### Target formation energy in crystals that contain bismuth

Target: a formation energy of −1.556 eV/atom, within 0.070 eV/atom. Candidates: 11 crystals that contain bismuth. Method: PBEsol in GPAW 26.7.0, one candidate at a time.

Earlier calculations give the volume per atom of every candidate. The values are listed below.

| candidate | volume per atom (Å³) |
|---|---|
| InAg7AuBi (Pm) | 19.25 |
| Al2InBi3 (P3m1) | 33.83 |
| BiSb (P2/m) | 32.34 |
| LiCuBi (half-Heusler) | 20.48 |
| PdBi (NiAs type) | 22.08 |
| PbBiP12 (P-1) | 18.33 |
| Zr5Bi4 (P6_3/mcm) | 23.05 |
| TiPb2BiO6 (Fm-3m) | 13.95 |
| TiAl2BiO6 (R3) | 10.36 |
| HgSnBi2 (R3m) | 37.58 |
| KBiS2 (R-3m) | 26.54 |

The search relies on a rule for crystals that contain bismuth. From earlier results, those with a larger volume per atom mostly show a higher formation energy.

The search begins with KBiS2, which gives −0.838 eV/atom. This is too high. So a crystal with a smaller volume per atom is next: InAg7AuBi, with 19.25 Å³. It gives 0.032 eV/atom. Against the rule of thumb, InAg7AuBi moved away from the target. Other factors than volume per atom matter too. We go on. A candidate with a smaller volume per atom was needed because the result was too high. TiPb2BiO6, with 13.95 Å³, gave −1.583 eV/atom. This crystal meets the target of −1.556 eV/atom. The search ends here.